Task: find which of 12 crystals that contain germanium has an elastic constant C44 of 18.97 GPa, within 0.90 GPa. The elastic constant C44 is calculated for one candidate at a time with GFN1-xTB in tblite. The following mean nearest-neighbour distances come from earlier calculations on the candidates.

```
candidate	structure	mean nearest-neighbour distance (Å)
SiGe7	P-43m	2.49
GeSn	wurtzite	2.63
Si3Ge3SnC	R3m	2.21
Ge4Sn5Pb	R3m	2.62
Si5Ge3PbC3	P3m1	2.12
Si5Ge6Sn	P3m1	2.47
Si9GeSn6	R3m	2.48
Ge3C	P-3m1	2.18
SiGeSn3	R3m	2.59
Ge4PbC3	P3m1	2.00
Ge2Sn	P3m1	2.55
TiSi4GeN8	F-43m	1.91
```

Among crystals that contain germanium, earlier results show that a larger mean nearest-neighbour distance mostly goes with a lower elastic constant C44. This guides the choice of candidates.

Run 1: TiSi4GeN8, giving 145.37 GPa. Next, with a larger mean nearest-neighbour distance: GeSn (2.63 Å), giving 19.27 GPa. The search stops here, since this crystal matches 18.97 GPa.